The question is which of 10 crystals of space group Pm-3m has a density of 12.37 g/cm³, within 0.40 g/cm³. We calculate the density with PBE in CP2K, one candidate at a time.

The mean atomic mass is already known for each candidate and is listed in the table below.

```
candidate	mean atomic mass (u)
ZrHf3N4	85
Se	79
ZnNi3C	51
Ti3TlN	72
Sc3AlC	35
Hf3InN4	88
HfNb3N4	64
TiMo3N4	49
Sc3AlGe	47
Sc3AlSi	38
```

A useful guide comes from earlier results for crystals of space group Pm-3m: where the mean atomic mass is higher, the density is mostly higher as well.

For the first candidate, ZnNi3C, the result is 7.78 g/cm³. Too low. We therefore moved to a higher mean atomic mass and took Se, with 79 u. It yields 5.75 g/cm³. Here the rule of thumb fails. Se moves away from the target, so more than the mean atomic mass matters. Since the value is too low, we picked Hf3InN4, which has a higher mean atomic mass of 88 u. The result is 12.10 g/cm³. The result lies close enough to 12.37 g/cm³, which makes this crystal the one we wanted. The search ended after three runs.